Which of these 12 crystals that contain palladium has a bulk modulus of 96.8 GPa, to within 4.0 GPa? To find out, we calculate the bulk modulus for one candidate at a time, using PBE in VASP. Here are the candidates together with their volumes per atom, taken from earlier calculations.

| candidate | volume per atom (Å³) |
|---|---|
| Fe3Pd (Cu3Au type) | 12.966 |
| KPdF3 (cubic perovskite) | 15.903 |
| LiPd2Sn (Heusler) | 16.015 |
| CaPd (CsCl type) | 22.175 |
| CoPd3 (Cu3Au type) | 14.415 |
| Pd2Si (antifluorite) | 15.679 |
| YCdPd (half-Heusler) | 24.792 |
| PdSb (NiAs type) | 21.127 |
| ScPdSb (half-Heusler) | 21.639 |
| PdPtSi2 (Pmc2_1) | 15.218 |
| Al2Pd (antifluorite) | 17.496 |
| Co3Pd (Cu3Au type) | 12.108 |

Earlier results for crystals that contain palladium show that those with a larger volume per atom mostly have a lower bulk modulus. We can use this to guide our choice among the candidates.

We begin the search with CoPd3. The result is 169.4 GPa.

Since the value exceeds the target, the next candidate should have a larger volume per atom. The calculation for PdSb, whose volume per atom is 21.127 Å³, gives 105.4 GPa.

A linear estimate from the last two results suggests a volume per atom of about 22.029 Å³. Among the crystals still left, CaPd is nearest, at 22.175 Å³. Its result is 55.2 GPa.

A straight line through the last two results puts the target at a volume per atom of about 21.307 Å³. Of the candidates left, ScPdSb comes nearest, with 21.639 Å³, and it gives 99.4 GPa.

That is within the tolerance, which means we have found the crystal we wanted.